Using VASP 6.6.1 at the PBEsol level, we searched for the strain along [001] under uniaxial stress giving ZrO2 (P2_1/c) a volume per atom of 11.58 Å³, within 0.01 Å³. We can carry out calculations at -1, 0, +1 and +2 %, and at no other settings.

At 0 % the result is 11.65 Å³. At this stage the value is too high. Given that stretching a crystal usually gives it more volume, the next setting is -1 %, at 11.57 Å³. That falls within the tolerance, which ends the search after two runs.